Sought: the biaxial strain in the (11-20) plane that gives CoRh (WC type) a mean nearest-neighbour distance of 2.6291 Å, within 0.0010 Å. All runs were made with PBE in CP2K 2026.2. No settings other than 0, +0.5, +1 and +1.5 % were considered in the calculations.

The first run, at 0 %, gives 2.6029 Å. The next run used +0.5 %, which gave 2.6116 Å. This setting was chosen on the side indicated by physics, since stretching a crystal usually moves its atoms apart and the preceding value was too low. By a linear estimate from the last two runs, the target lies at about +1.51 %. The run is made at the nearest available setting, +1.5 %, and gives 2.6295 Å. This value lies within the tolerance, so the search was concluded after three runs.